We ask which of 12 crystals that contain sodium has a band gap of 1.09 eV, within 0.20 eV. We compute the band gap for one candidate at a time with PBEsol in FLEUR. Before computing these properties, we relaxed each structure with PBE. The following table gives the known mean atomic mass for all candidates.

<table>
<tr><th>candidate</th><th>structure</th><th>mean atomic mass (u)</th></tr>
<tr><td>NaHgCl2</td><td>P4/mmm</td><td>73.6</td></tr>
<tr><td>CsNaCl2</td><td>R-3m</td><td>56.7</td></tr>
<tr><td>Na4MgTe2Cl2</td><td>I4/mmm</td><td>49.2</td></tr>
<tr><td>NaNbO3</td><td>R-3</td><td>32.8</td></tr>
<tr><td>NaBiS2</td><td>Fdd2</td><td>74.0</td></tr>
<tr><td>NaLaZr2O6</td><td>Fm-3m</td><td>44.0</td></tr>
<tr><td>NaLiSiH6</td><td>F-43m</td><td>7.1</td></tr>
<tr><td>NaCl</td><td>CsCl type</td><td>29.2</td></tr>
<tr><td>NaLiNb2O6</td><td>R3</td><td>31.2</td></tr>
<tr><td>BaNaPdH3</td><td>P6_3/mmc</td><td>45.0</td></tr>
<tr><td>Na2CdPb</td><td>F-43m</td><td>91.4</td></tr>
<tr><td>NaH</td><td>rock salt</td><td>12.0</td></tr>
</table>

Among crystals that contain sodium, those with a higher mean atomic mass mostly have a smaller band gap, according to earlier results. The search uses this trend.

We compute NaLiNb2O6 first and obtain 3.21 eV. The value lies above the target, so we move to a higher mean atomic mass. CsNaCl2 has 56.7 u and gives 4.45 eV. Contrary to the trend, CsNaCl2 takes us further from the target. This shows that the mean atomic mass does not decide everything. We continue. Since the value is above the target, we try Na2CdPb, with a higher mean atomic mass of 91.4 u. This gives 0.00 eV. The last two results define a straight line. It meets the target at a mean atomic mass of roughly 82.9 u. We take NaBiS2 (74.0 u), the nearest candidate left, and obtain 1.15 eV. The target, 1.09 eV, is thus met by this crystal. In total the search took four runs.